This section traces a search for the biaxial strain in the (0001) plane at which the density of MgZnHgTe3 (P3m1) equals 5.65 g/cm³, within 0.02 g/cm³, based on PBE calculations performed in VASP. No settings other than -4.5, -3, -1.5 and 0 % were considered in the runs.

The search opens with a run at 0 %, which gives 5.55 g/cm³.

The current value is too low, and the physics offers a clear guide here: stretching a crystal usually lowers its density. Following this, the search turns to −1.5 %, where the value is 5.66 g/cm³.

That result is close enough to the target, so no further runs are needed. In total the search took two runs.